A target effective electron mass among crystals that contain phosphorus

Which of 14 crystals that contain phosphorus has an effective electron mass of 1.26 mₑ, within 0.04 mₑ? To answer this, candidates are calculated one after another with rev-vdW-DF2 in Quantum ESPRESSO 7.5.

Earlier calculations provide the band gap of each candidate, as listed below.

```
candidate  structure  band gap (eV)
B4PN3           Imm2           1.38
Al2B4P3N3       Amm2           0.61
GeSnPCl       Pmn2_1           0.92
AlB3PN3         Imm2           1.16
SrPbPI           R3m           1.55
PCl2             P-1           2.15
PBr3            P6_3           2.82
Ga2PI            R3m           0.51
Pb3P2O8         R-3m           3.29
AgBiP2Se6        R-3           1.11
CdPSe3           R-3           1.05
SiPbSbP          R3m           0.43
PF3             P6_3           5.67
SiSnP2           R3m           0.49
```

The next candidate was chosen using a trend from earlier results for crystals that contain phosphorus: a larger band gap mostly goes with a larger effective electron mass.

1. We start with Al2B4P3N3, which gives an effective electron mass of 0.64 mₑ.
2. The result is below the target, so we choose a crystal with a larger band gap, namely PCl2 (2.15 eV). It gives 1.24 mₑ.

The search stopped here, since this crystal gives the required value within the tolerance.